Which of 11 crystals of four elements has an effective hole mass of 1.120 mₑ, within 0.050 mₑ? The effective hole mass is calculated with PBEsol in VASP 6.6.1, one candidate at a time.

For reference, the band gap of each candidate, known from previous calculations, is tabulated here.

| candidate | structure | band gap (eV) |
|---|---|---|
| Lu2ScInN4 | I-4m2 | 0.54 |
| BaCa3Sb2O | I4mm | 0.64 |
| Cu2B2SeS3 | C2 | 1.47 |
| ScZn2PN4 | I-4 | 2.17 |
| KYSn2O6 | P4/mmm | 1.48 |
| Sc2AlGaS6 | R3 | 1.46 |
| Na6BrClO2 | Fm-3m | 1.99 |
| ZrTiCo2Bi2 | P-4m2 | 0.93 |
| LaAl2GaO6 | R3 | 3.91 |
| Mg4Pb4SeS7 | Cm | 1.28 |
| LuYAl2O6 | R32 | 5.30 |

Earlier results for crystals of four elements show that those with a larger band gap mostly have a larger effective hole mass. This trend, which holds for crystals of four elements, was used to guide the choice.

First run, BaCa3Sb2O: effective hole mass 0.205 mₑ. Below target, hence a candidate with a larger band gap: ScZn2PN4 (band gap 2.17 eV) gives 1.381 mₑ. The target corresponds, by a straight line through the two latest results, to a band gap of about 1.83 eV. Na6BrClO2 is closest at 1.99 eV. It gives 1.480 mₑ. The result for Na6BrClO2 moved away from the target, against the rule of thumb. The band gap is therefore not all that counts. The search is continued. To bring the value down, ZrTiCo2Bi2 is calculated (band gap 0.93 eV, smaller): 1.149 mₑ. With this result the search ends, since this crystal is the one being looked for.